### A crystal with a set maximum zone-centre phonon frequency without LO shift among crystals of two elements

Looking among 9 crystals of two elements for a maximum zone-centre phonon frequency without LO shift of 850 cm⁻¹ within 20 cm⁻¹. Maximum zone-centre phonon frequency without LO shift is calculated for one candidate at a time, with rigid-ion Morse in LAMMPS.

From earlier calculations, the candidates have the following mean nearest-neighbour distances.

| candidate | structure | mean nearest-neighbour distance (Å) |
|---|---|---|
| Sc2O3 | R-3c | 2.0848 |
| SnO2 | Pa-3 | 2.0858 |
| TiO2 | Pbcn | 1.9115 |
| ZrO2 | I4_1/amd | 2.0890 |
| MgO | wurtzite | 1.9858 |
| NiO | zinc blende | 1.9761 |
| MgO | rock salt | 2.1201 |
| CaO | rock salt | 2.3874 |
| GeO2 | Pbcn | 1.8482 |

In earlier results for crystals of two elements, the maximum zone-centre phonon frequency without LO shift is mostly lower when the mean nearest-neighbour distance is larger. This is used to pick candidates.

Run 1 is MgO (wurtzite), with maximum zone-centre phonon frequency without LO shift at 611 cm⁻¹.

That is too low, so the next candidate has a smaller mean nearest-neighbour distance: GeO2, with 1.8482 Å. It gives 938 cm⁻¹.

By a straight line through the last two points, the target lies near 1.8852 Å in mean nearest-neighbour distance. TiO2 (1.9115 Å) is nearest and gives 853 cm⁻¹.

It is within tolerance, so this is the crystal sought.